Finding the biaxial strain in the (001) plane that gives ScVO4 (I4_1/amd) the wanted density

The aim here is to find the biaxial strain in the (001) plane at which ScVO4 (I4_1/amd) has a density of 3.701 g/cm³, to within 0.008 g/cm³, using r2SCAN in VASP. Runs are only possible at the following settings: 0, +1, +2 and +3 %.

A first calculation at +2 % yields 3.648 g/cm³. It is well established that stretching a crystal usually lowers its density. With the current value too low, the sensible next choice is 0 %, and it yields 3.748 g/cm³. A straight line through the last two runs reaches the target at about +0.9 %. The nearest available setting is +1 %, which gives 3.698 g/cm³. With the result inside the tolerance around the target of 3.701 g/cm³, the search is complete.